The search covers 14 point defects in crystals that contain selenium, looking for a change in volume per atom of -2.231 % within 0.200 %. I calculated the change in volume per atom for one candidate at a time, with PET-OMat-S+D3(BJ) in UPET 0.3.1.

Previous calculations provide the distance to the site's neighbours of all candidates, as follows:

| candidate | crystal structure | defect | mean distance to neighbours (Å) |
|---|---|---|---|
| ZnPbSeS | P3m1 | Bi-doped, cell of 32 atoms | 2.792 |
| GaIn3Se4 | P3m1 | Bi-doped, cell of 32 atoms | 2.879 |
| W2TeSe3 | P3m1 | Bi-doped, cell of 24 atoms | 2.872 |
| InSe | P-6m2 | Sn-doped, +1.5% biaxial strain in the (0001) plane, cell of 32 atoms | 2.731 |
| Zn2Hg2SeS3 | P3m1 | Cd-doped, cell of 48 atoms | 2.583 |
| Sn5Se6S4 | P-3m1 | 25% P | 2.541 |
| In2SeS | Pm | As-doped, cell of 32 atoms | 2.607 |
| In4Se3S | P3m1 | Bi-doped, cell of 32 atoms | 2.877 |
| HfSeS | Cm | 11.1% Sb | 2.875 |
| AlSbSe3 | P3m1 | 25% Ti | 2.594 |
| Cu2ZnSnSe4 | I-4 | Ni-doped, cell of 40 atoms | 2.323 |
| Zn3CdSe2S2 | P3m1 | 25% P | 2.425 |
| ZrSnSe4 | P-3m1 | 25% In | 2.772 |
| WMoSe4 | P-6m2 | Cr-doped, −1.2% biaxial strain in the (0001) plane, cell of 24 atoms | 2.441 |

For point defects in crystals that contain selenium, earlier results suggest a trend: the distance to the site's neighbours and the change in volume per atom tend to rise together, so those with a larger distance to the site's neighbours mostly have a larger change in volume per atom. This guides which one to pick.

The search begins with Sn-doped InSe. Its change in volume per atom is 0.253 %.

Too high, so the next choice is a crystal whose distance to the site's neighbours is smaller. That is Cr-doped WMoSe4, at 2.441 Å, and it comes out at -0.371 %.

This is more than the target, which points toward a smaller distance to the site's neighbours. Ni-doped Cu2ZnSnSe4, with 2.323 Å, gives -2.405 %.

This crystal is the answer, since its result is within the tolerance of the target.